### Finding the biaxial strain in the (001) plane that gives TaMoS4 (Pm) a desired in-plane stress

For TaMoS4 (Pm), the biaxial strain in the (001) plane is sought at which its in-plane stress comes to 2.69 GPa, within 0.60 GPa, by means of PBE+D3(BJ) calculations performed with VASP. Calculations are available only at -2.4, -1.2, +1.2 and +2.4 %, so the answer can be given only in terms of these settings.

A first calculation at -2.4 % gives a value of -6.87 GPa. The present value is too low. Given that more stretching needs more tensile stress, the appropriate step is towards -1.2 %, and the run at that setting returned -3.31 GPa. Drawing a straight line through the two most recent runs places the target at roughly +0.8 %, so the next run is made at the nearest available setting, +1.2 %, and gives 3.06 GPa. This falls within the tolerance around the target of 2.69 GPa, so the search closes after three runs.